Finding the right shear strain between [001] and [100] for the band gap of MgSiAs2 (I-42d)

Our aim was to tune the shear strain between [001] and [100] until the band gap of MgSiAs2 (I-42d) came within 0.007 eV of 1.414 eV. All runs were done in VASP 6.6.1 with SCAN. Our choice was restricted to the settings we could actually run, which were 0, +1.8, +3.6 and +5.4 %.

At 0 %, the result is 1.488 eV. The value from the first run, at the extreme setting, was too high. With only one direction left to go, we moved on to +1.8 %. This run gave 1.466 eV. From a straight line through the last two runs we expect the target at about +6.1 %. The nearest setting is +5.4 %, giving 1.338 eV. Drawing a straight line through the last two results puts the target near +3.3 %, so we ran the closest available setting, +3.6 %, and got 1.411 eV. This meets the target of 1.414 eV within the tolerance, which ends the search.

Here are all of the runs from this section, listed in the order they were carried out.

```
strain (%)  band gap (eV)
0                   1.488
1.8                 1.466
5.4                 1.338
3.6                 1.411
```